Searching crystals of four elements for a crystal with the effective hole mass I need

The question is which of 8 crystals of four elements has an effective hole mass of 0.30 mₑ, within 0.01 mₑ. The effective hole mass is calculated for one candidate at a time with PBEsol in SIESTA. These calculations start from structures that had already been relaxed with rev-vdW-DF2. The table below lists the minimum direct gap for each candidate, taken from earlier calculations.

```
candidate   structure  minimum direct gap (eV)
TaAlPb2O6      P4/mmm                    1.357
TaPb2BiO6        Pmm2                    1.581
ScGeSb3Te7       P3m1                    0.401
AlB3As2N2        Pmm2                    0.968
LaGe2SbTe5       P3m1                    0.657
AlB3P2N2         Pmm2                    1.235
Ge4TeSe2S          Pm                    0.712
YGeSb3Te7        P3m1                    0.451
```

Earlier results for crystals of four elements show that those with a larger minimum direct gap mostly have a larger effective hole mass, which helps guide the choice of the next candidate.

1. TaPb2BiO6 was calculated first and gives an effective hole mass of 1.34 mₑ.
2. The result is too high, so a crystal whose minimum direct gap is smaller comes next. That is YGeSb3Te7 (0.451 eV), which gives 0.12 mₑ.
3. Following a linear estimate based on the last two results, a minimum direct gap near 0.618 eV should hit the target. Among the candidates left, LaGe2SbTe5 (0.657 eV) is nearest and gives 0.24 mₑ.
4. From a straight line through the last two points, the target should lie at a minimum direct gap of around 0.760 eV. Ge4TeSe2S, at 0.712 eV, is the closest of those left and gives 0.31 mₑ.

This is the one we were after, which ends the search after four runs.